A band gap of 4.17 eV, within 0.09 eV, is the target of this search among 13 crystals of space group C2. For each candidate, the band gap is obtained from a separate PBEsol+D3(BJ) calculation in GPAW. These calculations were performed on structures that had already been relaxed at the r2SCAN level. Before the search, the mean atomic mass of each candidate is already available, as shown in the following table.

| candidate | mean atomic mass (u) |
|---|---|
| Li4GeCO6 | 17.37 |
| Sn2SeS3 | 68.76 |
| GeSnO4 | 42.56 |
| ZnIn4CdSe8 | 90.63 |
| Cu5Ag3O4 | 58.78 |
| In2CdSe2S2 | 80.59 |
| Tl3Cu5O4 | 82.91 |
| MgZn3Se2S2 | 55.31 |
| Mg3ZnSe2S2 | 45.04 |
| Cu2B2SeS3 | 40.48 |
| In3Cu5O4 | 60.52 |
| AlGa2In2P5 | 55.09 |
| ZnGa4CdSe8 | 77.75 |

For crystals of space group C2, it is known from earlier results that a higher mean atomic mass is mostly accompanied by a smaller band gap. This trend is used to select the next candidate. As the first candidate, Sn2SeS3 is calculated, and its band gap comes out as 1.65 eV. The last result falls short of the target. A candidate with a lower mean atomic mass is therefore calculated: Cu2B2SeS3 (40.48 u), which yields 1.67 eV. This result is below the target, so a crystal with a lower mean atomic mass is taken next: Li4GeCO6, whose mean atomic mass is 17.37 u. It gives 4.23 eV. This is within the tolerance around the target of 4.17 eV, so this crystal is the one sought. The search is ended after three runs.